## What share of In replaced by Al gives InSe (C2/m) the lattice parameter b we want?

At which share of In replaced by Al does the lattice parameter b of InSe (C2/m) reach 5.083 Å, give or take 0.060 Å? Calculations with r2SCAN+D3(BJ) in the unnamed plane-wave code can answer that. Runs are possible at 0, 25, 50 and 75 %, and at no other settings.

The first run, at 25 %, gives 4.940 Å.

The value is below the target, and it is not yet clear which way the setting should change. At 0 % the result is 4.748 Å.

Drawing a straight line through the last two results puts the target near 44 %. We take 50 %, the closest setting on offer, and get 5.230 Å.

No setting hits the target. The target of 5.083 Å lies between the results for 25 % and 50 %, two neighbouring settings, yet neither comes within the tolerance. The closest is 25 %, at 4.940 Å. A straight line between the two results would reach the target at about 37 %.